**Indium-doped crystals that contain selenium: selection of a candidate by change in volume per atom**

Which of 14 indium-doped crystals that contain selenium has a change in volume per atom of -1.20 %, to within 0.20 %? To answer this, candidates are calculated one after another with PBEsol in VASP. The candidates and their distance to the site's neighbours, as known from earlier calculations, are given in the table below.

\begin{tabular}{lrrr}
\hline
candidate & crystal structure & defect & mean distance to neighbours (Å) \\
\hline
Cd4TeSe2S & P3m1 & In-doped, cell of 32 atoms & 2.64 \\
Mg3SeS2 & P3m1 & In-doped, cell of 24 atoms & 2.67 \\
MgSe2O5 & Pbcn & In-doped, cell of 32 atoms & 2.05 \\
Ge3TeSeS & P3m1 & In-doped, cell of 24 atoms & 2.85 \\
GeSn2Te2Se & P3m1 & In-doped, cell of 24 atoms & 3.13 \\
Zn6SeS5 & P3m1 & In-doped, cell of 36 atoms & 2.63 \\
MgZn3Se2S2 & P3m1 & In-doped, cell of 32 atoms & 2.67 \\
CdPbSe2 & R-3m & In-doped, cell of 28 atoms & 2.95 \\
Zn3Hg3SeS5 & P3m1 & In-doped, cell of 36 atoms & 2.60 \\
CaSeO4 & I4\_1/a & In-doped, cell of 24 atoms & 2.36 \\
HfZnCu2Se4 & I-4 & In-doped, cell of 32 atoms & 2.71 \\
CdSnSe2 & P4/mmm & In-doped, cell of 32 atoms & 2.98 \\
ZnSe & zinc blende & In-doped, cell of 32 atoms & 2.70 \\
Pb4Se3S & Pm-3m & In-doped, cell of 32 atoms & 2.95 \\
\hline
\end{tabular}

Earlier results for indium-doped crystals that contain selenium show that those with a larger distance to the site's neighbours mostly have a smaller change in volume per atom. This guides the choice of candidates.

The first candidate is In-doped Pb4Se3S, with a calculated change in volume per atom of -0.89 %. The value is above the target. A larger distance to the site's neighbours is therefore sought, and In-doped CdSnSe2 (2.98 Å) is calculated next, giving 0.65 %. For In-doped CdSnSe2 the result departs from the target rather than approaching it. The distance to the site's neighbours therefore cannot be the sole guide, and further candidates are examined. As the result exceeds the target, the next candidate should have a larger distance to the site's neighbours. In-doped GeSn2Te2Se, at 3.13 Å, is chosen and yields -1.06 %. It is thus the crystal that was sought, and the search ends here.